Screening crystals of space group R3m by minimum optical phonon frequency

Calculations with PBEsol in VASP 6.6.1 are run on 10 crystals of space group R3m, one after the other, until one has a minimum optical phonon frequency of 33.12 cm⁻¹ within 1.00 cm⁻¹. The following table gives the bulk modulus of every candidate. The values come from earlier calculations.

```
candidate    bulk modulus (GPa)
AlB4Sb4N                  106.9
InCdAsTe                   47.3
Al4SbP3                    74.2
Al4SbAs2P                  69.0
Si3Ge                      87.8
Al3In2SbAs4                60.6
BeCdSeS                    66.5
Zn3CdSiSnO8               165.4
Be3CdSeS3                  78.1
Al5Sb3P2                   62.6
```

Among crystals of space group R3m, earlier results link a higher bulk modulus to a higher minimum optical phonon frequency in most cases. We use this to choose.

The search begins with Zn3CdSiSnO8. The calculated minimum optical phonon frequency is 50.72 cm⁻¹.

The result exceeds the target. We move to AlB4Sb4N, with a lower bulk modulus of 106.9 GPa, and get 42.70 cm⁻¹.

This is too high. A crystal with a lower bulk modulus is next: Si3Ge, with 87.8 GPa. It gives 90.57 cm⁻¹.

The result for Si3Ge moved away from the target, against the rule of thumb. The bulk modulus is not all that counts. The search continues. To bring the value down, a crystal with a lower bulk modulus is chosen. This is Al3In2SbAs4 (60.6 GPa), which gives 32.51 cm⁻¹.

This crystal is the one that was looked for.